### On locating a prescribed formation energy among crystals of space group P4/mmm

It is asked which of 14 crystals of space group P4/mmm has a formation energy of -2.19 eV/atom, within 0.10 eV/atom. The formation energy is calculated with rSCAN in VASP for one candidate at a time.

Values of the mean nearest-neighbour distance are available from earlier calculations for all candidates and are summarised in the following table.

| candidate | mean nearest-neighbour distance (Å) |
|---|---|
| TaWC2 | 2.199 |
| Ti3GeSnC3 | 2.264 |
| BaZrFe2O6 | 2.047 |
| LaYAl2O6 | 2.006 |
| AlCu3 | 2.556 |
| NbRhIr2 | 2.749 |
| NbCo2Rh | 2.609 |
| Sr2ScNbO6 | 2.144 |
| V3Re | 2.595 |
| Ga2TeS | 2.794 |
| Sr2TiNbO6 | 2.135 |
| Sr2NbSnO6 | 2.198 |
| NbPbNO2 | 2.188 |
| Sr2NbPbO6 | 2.223 |

For crystals of space group P4/mmm, a larger mean nearest-neighbour distance has mostly been found to go with a higher formation energy in earlier results, and the choice of the next candidate is guided accordingly.

A value of -0.25 eV/atom results for TaWC2, the first candidate. To lower the result, a crystal with a smaller mean nearest-neighbour distance is required, and LaYAl2O6, with 2.006 Å, is selected. It gives -3.65 eV/atom. A straight line through the last two points meets the target at a mean nearest-neighbour distance of about 2.089 Å. The candidate nearest to this among those left is BaZrFe2O6 (2.047 Å), which gives -2.24 eV/atom. This crystal is therefore the one that was sought, and the search ends.